**Which of the films that contain lead had the wanted band gap**

To find which of 12 films that contain lead reached a band gap of 1.40 eV, within 0.10 eV, candidates were calculated singly with PBE in VASP 6.6.1.

Below are the candidates together with their mean nearest-neighbour distance, as found in earlier calculations.

| candidate | crystal structure | film | mean nearest-neighbour distance (Å) |
|---|---|---|---|
| Si6SnPb(11-20) | R3m | 12.3 Å | 2.4503 |
| HfVPb(001) | – | 7 Å, Pb at the surface | 2.8263 |
| InPbTe2(11-20) | R-3m | 9.0 Å | 3.0066 |
| PbF2(111) | fluorite | 3.5 Å | 2.5809 |
| Sr2Ag2PbAs(11-20) | P-6m2 | 4.7 Å | 2.8870 |
| NaPb2Bi3(110) | – | 7 Å, Pb at the surface | 3.4453 |
| SnPbTeS(100) | Pmmn | 4.4 Å | 2.7459 |
| PbSbAsO6(11-20) | P312 | 5.2 Å | 1.8850 |
| TiSnPb2O6(010) | Amm2 | 8.0 Å | 2.0234 |
| PbS(001) | rock salt | 12.1 Å | 2.7453 |
| Pb3Te2Se(10-10) | P-3m1 | 7.9 Å | 2.9986 |
| Pb3TeSeS(11-20) | P3m1 | 4.4 Å | 2.8262 |

Among films that contain lead, a larger mean nearest-neighbour distance had mostly gone together with a smaller band gap in earlier results. The search made use of this.

1. The search began with Pb3Te2Se(10-10), which gave 0.63 eV.
2. The value was too low, pointing to a smaller mean nearest-neighbour distance. The next candidate, PbS(001) with 2.7453 Å, gave 1.37 eV.

With that result, the search had found its crystal after two runs.